We want to find the thickness of a film with (001) faces at which the mean nearest-neighbour distance of NiSi (P2_13) reaches 2.2961 Å, within 0.0020 Å. We answer this with calculations using r2SCAN in the unnamed code. The runs are limited to 4.5, 6.7, 8.9 and 11.2 Å.

We start at 11.2 Å. The result is 2.3076 Å. The search started at one end of the range, and the result was too high. That leaves only the settings on one side. I chose 8.9 Å for the next run. The result was 2.3070 Å. The last change was in the right direction. It was not enough, so we go on to 6.7 Å. This gives 2.2973 Å. This is within the tolerance of the target, so the search ends.